**Selecting from crystals of space group Pm by mean nearest-neighbour distance**

We look for a crystal among 12 crystals of space group Pm with a mean nearest-neighbour distance of 2.93 Å, to within 0.05 Å. Each candidate is calculated separately, using MACE-MPA-0+D3(BJ) in MACE. To guide the choice, here is the mean atomic mass of every candidate, known before the search.

| candidate | mean atomic mass (u) |
|---|---|
| MgCd3Te2Se2 | 97 |
| Zr3Si3N8 | 34 |
| Bi2Sb2Te5S | 133 |
| HfSi2N4 | 42 |
| Na2C2SN2O | 18 |
| Ti3Si3N8 | 24 |
| SiGe2Sn3N8 | 46 |
| Bi4Te3Se2S | 141 |
| Hf3Si3N8 | 52 |
| Bi2Sb2TeSe3S2 | 109 |
| ZrHfTi2S8 | 52 |
| SiGe4SnN8 | 39 |

To choose the next candidate, the workflow relies on earlier results for crystals of space group Pm: in these, a higher mean atomic mass mostly comes with a larger mean nearest-neighbour distance.

Our first calculation, for Bi2Sb2TeSe3S2, gives a mean nearest-neighbour distance of 2.82 Å.

The result is below the target. We move to a crystal with a higher mean atomic mass, Bi2Sb2Te5S at 133 u, and obtain 2.94 Å.

This crystal therefore meets the target of 2.93 Å, and the search is complete after two runs.